## Finding the biaxial strain in the (0001) plane that gives Mo2Se3S (P3m1) a chosen mean nearest-neighbour distance

For Mo2Se3S (P3m1), we search for the biaxial strain in the (0001) plane that brings the mean nearest-neighbour distance to 2.4965 Å, accepting any result within 0.0010 Å. All runs use PBE+D3(BJ) in VASP 6.6.1. Runs are available at -1.5, -0.75, 0, +0.75 and +1.5 % and at no other settings.

The first run, at 0 %, gives 2.4861 Å. The value obtained so far is too low. Since stretching a crystal usually moves its atoms apart, the next run uses +0.75 %, which gives 2.4914 Å. A straight line through the last two runs reaches the target at about +1.47 %. The nearest available setting is +1.5 %, which gives 2.4966 Å. This is within the tolerance, so the search is complete.

The table below lists every run described above, in the order in which it was made.

\begin{tabular}{lr}
\hline
strain (\%) & mean nearest-neighbour distance (Å) \\
\hline
0 & 2.4861 \\
0.75 & 2.4914 \\
1.5 & 2.4966 \\
\hline
\end{tabular}